## Finding a crystal with a given minimum optical phonon frequency among crystals of space group R3m

Calculations with PET-MAD-S 1.6 in UPET 0.3.1 were used to find, among 12 crystals of space group R3m, one whose minimum optical phonon frequency is 174.05 cm⁻¹, within 6.00 cm⁻¹. One candidate was calculated at a time. The volume per atom of each candidate is known from earlier calculations and is listed below.

| candidate | volume per atom (Å³) |
|---|---|
| Li2MgGe2Sn | 21.101 |
| TiSiC2 | 11.674 |
| Zn2Pb2As3P | 25.966 |
| Zn3Cd2SeS4 | 22.446 |
| Ga3In2SbAs4 | 26.256 |
| ZrSi8SnC10 | 11.492 |
| GaTlAsP | 25.247 |
| Be3Cd4Te6Se | 28.722 |
| HgZnTe2 | 31.900 |
| Cu3AsSe3S | 20.592 |
| Zn5TeSe2S2 | 22.556 |
| AlB4N5 | 6.759 |

Among crystals of space group R3m, earlier results indicate that the minimum optical phonon frequency is mostly lower where the volume per atom is larger. This served as a guide in the search. A value of 32.18 cm⁻¹ was obtained for Ga3In2SbAs4, the first candidate. Too low a result was obtained, and the next candidate, ZrSi8SnC10, was picked for its smaller volume per atom of 11.492 Å³. Its result is 26.96 cm⁻¹. For ZrSi8SnC10, the result went the wrong way, which shows that the volume per atom does not decide everything. The search was continued from there. To bring the result up, AlB4N5 was taken next, as its volume per atom of 6.759 Å³ is smaller. It gave 175.42 cm⁻¹. With this value the target of 174.05 cm⁻¹ is reached within the tolerance, and this crystal was taken as the answer after three runs.